This entry finds the thickness of a hydrogen-capped film with (110) faces at which the band gap of SiGe (zinc blende) reaches 0.894 eV, within 0.030 eV. Calculations with LDA in VASP supply each value. Before these calculations, a relaxation with PBEsol fixed the crystal structures. Runs are possible at 5.9, 7.9, 9.8 and 11.8 Å only.

The initial setting is 9.8 Å, and the result is 0.984 eV. This is above the target. One run does not show which way to move, so a second run follows at 11.8 Å. It gives 0.888 eV. This lies within the tolerance, so the search stops here.